The task is to find the pressure at which GaN (zinc blende) has a mean nearest-neighbour distance of 1.940 Å, within 0.001 Å. The runs use Stillinger-Weber in LAMMPS 22 Jul 2025. The set of possible settings is fixed. It consists of 0, 1.5, 3 and 4.5 GPa.

At 3 GPa, the first run gives 1.945 Å. Because pressure usually brings the atoms closer together and the current value is too high, the next setting to try is 4.5 GPa. This yields 1.940 Å. That meets the tolerance, and the search stops after two runs.